At what biaxial strain in the (0001) plane does the mean nearest-neighbour distance of Ta3Nb3CN2 (P3m1) come to 2.157 Å, within 0.001 Å? The runs below, done with PBEsol in VASP, answer this. I should say that runs are possible at -2.25, -1.5, -0.75 and 0 % and at nothing in between.

The first setting tried was -2.25 %, and it gave 2.148 Å. Up to now the value is too low. It is known that stretching a crystal usually moves its atoms apart. Following that, the search moves on to -0.75 %, where the result is 2.157 Å. That meets the target within the tolerance, so there was no need to go further. In all, the search used two runs.